**Lu2S3 (Pnma): finding the right strain along [001] under uniaxial stress for a target uniaxial stress**

So for Lu2S3 (Pnma), we're looking for the strain along [001] under uniaxial stress where the uniaxial stress comes out at −1.6 GPa, within 0.2 GPa. The runs are PET-OMat-S, done in UPET. Runs are possible at -2, -1, +1 and +2 %. That's the full list.

At +2 %, the result is 1.4 GPa. That's our starting point. Right now we are too high. Here is the physics: more stretching needs more tensile stress. That points to +1 %. The result is 0.7 GPa. Draw a straight line through the last two runs. It hits the target at about −2.3 %. The nearest setting we can use is −2 %. There we get −1.6 GPa. That is within the tolerance. We stop here.